# Tuning the transverse strain of GaInSb2 (R3m) through the strain along [11-20] under uniaxial stress

To find the strain along [11-20] under uniaxial stress at which GaInSb2 (R3m) has a transverse strain of 0.296 %, within 0.050 %, a series of PBEsol calculations was run in the unnamed plane-wave code. Only the settings -2, -1, +1 and +2 % were available for the runs.

The search begins at -2 %, with a result of 0.532 %. At this point the result is too high. It is known that a crystal that is stretched in one direction usually shrinks across it. This points the search toward +1 %, where the value is -0.281 %. According to a straight line through the previous two runs, the target lies at about -1.1 %. At -1 %, the setting closest to this, the calculation gives 0.269 %. The value is close enough to the target, and the search ends after three runs.